Target: a density of 8.15 g/cm³ for InCoCuSb (Pmn2_1), within 0.01 g/cm³. Setting varied: biaxial strain in the (001) plane. Method: PET-OMat-S in UPET. For this question, the choice is limited to -1.2, 0, +1.2 and +2.4 %, since those are the only settings at which runs are possible.

Run 1 is at 0 % and yields 8.23 g/cm³. The current value is too high, and stretching a crystal usually lowers its density. This points to +2.4 % as the next setting. The run gives 8.08 g/cm³. A linear estimate from the last two runs puts the target near +1.3 %. We run at +1.2 %, the closest available setting, and get 8.15 g/cm³. This is acceptably close to the target of 8.15 g/cm³, so the search is complete.